## Screening films with (0001) faces by work function

The aim is to find, among 13 films with (0001) faces, one whose work function comes to 4.58 eV, within 0.06 eV. I ran PBEsol in VASP for one candidate at a time. For reference, this table shows the mean nearest-neighbour distance of each candidate from earlier calculations.

| candidate | crystal structure | film | mean nearest-neighbour distance (Å) |
|---|---|---|---|
| Co(0001) | hcp | 6.0 Å | 2.41 |
| Fe2Co3(0001) | – | 10 Å, Fe at the surface | 2.44 |
| Zr3Ti2(0001) | – | 13 Å, Ti at the surface | 2.94 |
| Mn3Ge(0001) | P6_3/mmc | 8.2 Å | 2.46 |
| Ti(0001) | hcp | 9.2 Å | 2.70 |
| CuPd(0001) | – | 8 Å, Pd at the surface | 2.52 |
| PtIr3(0001) | P6_3/mmc | 4.5 Å | 2.65 |
| Ag(0001) | R-3m | 21.0 Å | 2.86 |
| Tb(0001) | hcp | 5.6 Å | 3.31 |
| Sc2Zr3(0001) | – | 13 Å, Sc at the surface | 3.09 |
| Zn(0001) | hcp | 21.6 Å | 2.61 |
| ZrHfTi6(0001) | – | 9 Å, Zr at the surface | 2.75 |
| TiNiO3(0001) | R-3 | 9.0 Å | 1.87 |

Earlier results show that, among films with (0001) faces, a larger mean nearest-neighbour distance mostly goes with a smaller work function. This guided which candidate I tried next.

First I calculated Sc2Zr3(0001) and got 3.89 eV. That is too low, so I moved to a crystal with a smaller mean nearest-neighbour distance: Ti(0001), at 2.70 Å. It gave 4.55 eV. This crystal is the one I was looking for, so the search ends here.